We used SevenNet with SevenNet-0 to work out which biaxial strain in the (001) plane gave Na3IO (Pm-3m) a density of 3.38 g/cm³, allowing 0.01 g/cm³ either way. Only the settings -2.4, -1.2, 0, +1.2 and +2.4 % are admissible for the calculations.

The first run, at 0 %, gave 3.33 g/cm³. Since stretching a crystal usually lowers its density, and our value was too low, we went to -2.4 % next. It came out at 3.42 g/cm³.

We drew a straight line through the last two points, which hit the target near -1.3 %. We ran at -1.2 %, the closest setting we had, and got 3.38 g/cm³. That fell inside the tolerance, and we were done after three runs.